## Selecting from crystals that contain yttrium by band gap

Find which of 15 crystals that contain yttrium has a band gap within 0.2 eV of 4.5 eV. Each candidate is calculated in turn, using PBE in VASP. The candidates and their mean nearest-neighbour distances, as found in earlier calculations, are given in the table.

```
candidate	structure	mean nearest-neighbour distance (Å)
La3YCl12	P-6	2.8888
Y2ZnHg	Heusler	3.1714
KYTi2O6	Amm2	2.0137
YCoO3	P4mm	1.9507
GdY2Fe9	R3m	2.5832
YAl3O6	C2/m	1.8453
Y3Sc4InN8	Pm	2.2884
BaYAu2O5	P4/mmm	2.2566
YAl3O6	R3	1.9199
Y4GaPd4Bi	P4/m	2.8473
YGaO3	I4/mcm	2.0368
Y2ScInN4	Cccm	2.3526
Y2Sc3InP6	Cm	2.7006
YCoGe5	P4/mmm	2.6428
Y2ScInN4	Pmmm	2.3555
```

Earlier results for crystals that contain yttrium show that those with a larger mean nearest-neighbour distance mostly have a smaller band gap. This guides the choice.

1. Candidate 1 is Y4GaPd4Bi, with a band gap of 0.0 eV.
2. Below target, so the next candidate has a smaller mean nearest-neighbour distance. This is YAl3O6 (C2/m), at 1.8453 Å, giving 4.4 eV.

This crystal therefore meets the requirement, which ends the search.